Among 13 crystals of space group P4/mmm, we look for one whose Debye temperature equals 148.21 K, within 8.00 K, calculating one candidate after another with CHGNet 0.3.0 in the chgnet package.

The table below lists the known mean atomic mass for every candidate.

```
candidate   mean atomic mass (u)
Sr2NbSnO6                     48
LaHf2CuO6                     66
Sr3HfSn2O9                    55
BaSnSO2                       64
KZr2BiO6                      53
NbPbNO2                       69
MgCdO2                        42
W3Mo                         162
ZnSnPF                        59
Ca2VGeO6                      30
TaAu                         189
BaSrHf2O6                     68
Ba2VFeO6                      48
```

The choice follows a trend in earlier results for crystals of space group P4/mmm: where the mean atomic mass is higher, the Debye temperature is mostly lower.

For the first candidate, ZnSnPF, the calculation yields a Debye temperature of 247.87 K. To bring the result down toward the target, we choose a higher mean atomic mass: NbPbNO2 with 69 u, giving 371.84 K. With NbPbNO2, the result moves the wrong way despite the rule of thumb. Other factors besides the mean atomic mass matter, and the search goes on. Since the value is too high, the next choice is W3Mo, with a higher mean atomic mass of 162 u. The calculation returns 248.54 K. Too high, so we turn to TaAu, whose mean atomic mass of 189 u is higher. It gives 146.10 K. This crystal is the one the search looks for, so the search ends here.